Calculations with GLLB-SC in GPAW were used to find, among 14 crystals that contain indium, one whose band gap is 2.913 eV, within 0.100 eV. One candidate was calculated at a time. The crystal structures had been relaxed with PBEsol before these calculations were made.

Known values of the mean atomic mass for all candidates are listed below.

```json
[
  {"candidate": "InAlN2", "structure": "Cm", "mean atomic mass (u)": 42.5},
  {"candidate": "Ga5InAs6", "structure": "Cm", "mean atomic mass (u)": 76.1},
  {"candidate": "Al2GaInAs3P", "structure": "Amm2", "mean atomic mass (u)": 61.8},
  {"candidate": "Al2GaInO6", "structure": "R3", "mean atomic mass (u)": 33.5},
  {"candidate": "GaIn3P4", "structure": "Amm2", "mean atomic mass (u)": 67.3},
  {"candidate": "Al3InP4", "structure": "P-43m", "mean atomic mass (u)": 40.0},
  {"candidate": "YAl2Ga2InP6", "structure": "Cm", "mean atomic mass (u)": 48.6},
  {"candidate": "In2S3", "structure": "R-3c", "mean atomic mass (u)": 65.2},
  {"candidate": "Al4GaInN6", "structure": "P3m1", "mean atomic mass (u)": 31.4},
  {"candidate": "AlInCu2Se4", "structure": "I-4", "mean atomic mass (u)": 73.1},
  {"candidate": "GaInP2", "structure": "P-4m2", "mean atomic mass (u)": 61.6},
  {"candidate": "GaInHgSe4", "structure": "Aem2", "mean atomic mass (u)": 100.1},
  {"candidate": "Ga2In2AsP3", "structure": "Pmm2", "mean atomic mass (u)": 67.1},
  {"candidate": "Cs2AlInBr4Cl2", "structure": "I4/mmm", "mean atomic mass (u)": 79.8}
]
```

For crystals that contain indium, a higher mean atomic mass has been found in earlier results to go mostly with a smaller band gap. The choice was guided by this. The search was started with AlInCu2Se4, which gave 1.366 eV. To bring the result up, YAl2Ga2InP6 was taken next, as its mean atomic mass of 48.6 u is lower. It gave 2.238 eV. Too low a result was obtained, and the next candidate, Al3InP4, was picked for its lower mean atomic mass of 40.0 u. Its result is 2.961 eV. The target of 2.913 eV is met within the tolerance, so this crystal is the one that was sought.